My aim was to find a crystal among 13 crystals of space group P4/mmm with a density of 11.85 g/cm³, allowing a deviation of 0.30 g/cm³. Each candidate was calculated separately with PET-OMat-S in UPET.

Before calculating anything, I listed the known mean atomic mass of every candidate.

```
candidate   mean atomic mass (u)
InPt5P                       160
Mn2FeNi                       56
BaSn2PbSe6                   106
Zn2CrFe                       60
IrRuSi4                       68
Sc3InN4                       38
TiTa2Mo3                     116
GdBi2IO4                      96
MgTiPt2                      116
HfGeN2                        70
K2IrMoO6                      46
SrHfBi6                      190
Al2CuIr                       77
```

Earlier results for crystals of space group P4/mmm show that those with a higher mean atomic mass mostly have a higher density. I used this to guide my choice. The first candidate I calculated was K2IrMoO6, and its density came out as 6.18 g/cm³. This was too low, so I chose a crystal with a higher mean atomic mass next: TiTa2Mo3, whose mean atomic mass is 116 u. It gave 11.68 g/cm³. I took this crystal as the answer, having made two runs.